To find which of 12 crystals of space group C2/m reaches a maximum zone-centre phonon frequency without LO shift of 809 cm⁻¹ within 10 cm⁻¹, the candidates are calculated one by one with rigid-ion Morse in LAMMPS. The table below lists the bulk modulus of each candidate, taken from earlier calculations.

```
candidate	bulk modulus (GPa)
SrCa4O5	107.93
BaCa3O4	93.28
Sr3Ca2O5	89.30
LiAlCo2O4	186.23
Mg4SiSnO8	146.70
MgTiO3	138.40
Sr2ZrSnO6	156.08
Al4SnO8	187.23
Mg3Zn2O5	176.27
Li2ZnGeO4	145.50
Li2TiCoO4	120.57
Mg6ZnO7	171.14
```

Earlier results for crystals of space group C2/m show that those with a higher bulk modulus mostly have a higher maximum zone-centre phonon frequency without LO shift. This guides the choice among the candidates.

Starting with Li2ZnGeO4, the calculation gives 820 cm⁻¹. The result is too high, so the next candidate should have a lower bulk modulus: MgTiO3, at 138.40 GPa, which gives 815 cm⁻¹. Here the tolerance is met, and this crystal is the one that was looked for.